To find, among 16 crystals that contain scandium, the one with a formation energy of -1.935 eV/atom, within 0.100 eV/atom, I calculated the candidates one by one using r2SCAN in GPAW 26.7.0. From earlier calculations, the mean nearest-neighbour distance of each candidate is already known, as the table below shows.

| candidate | mean nearest-neighbour distance (Å) |
|---|---|
| YScN2 (P4/mmm) | 2.35 |
| ScAuSn (P6_3/mmc) | 2.85 |
| Li2ScAsS4 (C2/m) | 2.58 |
| ScTlF4 (P4/mmm) | 2.18 |
| ScHfGa4 (Pmmm) | 2.63 |
| ScAlO3 (R3m) | 1.86 |
| YScAl2As4 (I4/mmm) | 2.73 |
| ScRhTe (half-Heusler) | 2.72 |
| Sc2SiGeO7 (Cm) | 1.75 |
| ScGaAg2 (Heusler) | 2.83 |
| ScAl3N4 (Pm-3m) | 2.10 |
| ScAlGaN3 (P3m1) | 2.11 |
| ScCu2 (I4/mmm) | 2.66 |
| Sc4As3P (Pm-3m) | 2.72 |
| RbScSe2 (R-3m) | 2.91 |
| ScBi (rock salt) | 3.01 |

Earlier results for crystals that contain scandium show that those with a larger mean nearest-neighbour distance mostly have a higher formation energy, and I used this to guide the choice.

To begin with I took Sc4As3P, which gave -1.641 eV/atom.

Being too high, the result pointed to a crystal with a smaller mean nearest-neighbour distance. That was Li2ScAsS4, at 2.58 Å, with a result of -1.344 eV/atom.

Against expectation, the value for Li2ScAsS4 drifted away from the target, a sign that the mean nearest-neighbour distance is not all that matters. I went on searching. Since the result was above the target, I moved to YScN2, with a smaller mean nearest-neighbour distance of 2.35 Å, and got -1.997 eV/atom.

That matches -1.935 eV/atom, so this crystal is the one the search was after.